Which of 13 crystals of three elements has a bulk modulus of 277 GPa, within 9 GPa? Candidates are calculated one after another with PET-OMat-S in UPET 0.3.1.

From previous calculations, the volume per atom is available for each candidate. These values are given below.

| candidate | volume per atom (Å³) |
|---|---|
| Al2NiCu5 (Pn-3m) | 12.177 |
| VCr3N4 (Pmmm) | 8.758 |
| Fe2NiPt (I4/mmm) | 11.791 |
| TiNbN2 (P3m1) | 12.829 |
| AgPtMo2 (Pmm2) | 15.808 |
| CoRuB (Fmmm) | 10.124 |
| WMoC (P3m1) | 12.632 |
| V3CrO6 (R3) | 10.641 |
| Si4PbC5 (Cm) | 11.790 |
| Sc4AlRu3 (Im-3m) | 17.129 |
| BaAg2Se2 (I4/mmm) | 25.611 |
| AlGa2Sb3 (P3m1) | 30.082 |
| ZnFeTe2 (P-3m1) | 20.200 |

The choice is guided by a trend seen in earlier results for crystals of three elements: as the volume per atom rises, the bulk modulus mostly falls. The search starts with ZnFeTe2, for which 64 GPa is obtained. Too low. A smaller volume per atom is chosen next, that of VCr3N4 (8.758 Å³), which yields 279 GPa. With two runs made in total, this crystal is identified as the one sought.